The question is which of 12 crystals of four elements has an elastic constant C33 of 144.98 GPa, within 20.00 GPa. The elastic constant C33 is calculated with MACE-MPA-0+D3(BJ) in MACE 0.3.16, one candidate after the other.

The following table gives the known formation energy of the candidates. All values are from earlier calculations.

```
candidate     structure  formation energy (eV/atom)
LuNbSi2O8         I-4m2                       -3.12
Mg2Cd4Te3Se3       P3m1                       -0.63
NbAu3Te3Se          R3m                       -0.19
ZrPbBi2O6            R3                       -1.98
Al2AsPO8            I-4                       -2.48
TiSnSe2S2          P3m1                       -0.82
Sc2GaInS6         P-3m1                       -1.15
Mg2Ga2Te2S3       P-3m1                       -0.95
Y2AlGa2N5          R-3m                       -0.96
ScTaSi2O8         I-4m2                       -3.16
Sr2ZrPbO6        P4/mmm                       -2.65
AlCd2AgTe4        I-42m                       -0.31
```

The search relies on a rule for crystals of four elements. From earlier results, those with a higher formation energy mostly show a lower elastic constant C33.

Candidate 1 is ScTaSi2O8, with a result of 465.78 GPa. The result is above the target. Next is Sc2GaInS6, whose formation energy is higher, at -1.15 eV/atom. It gives 139.55 GPa. This is the crystal the search looked for.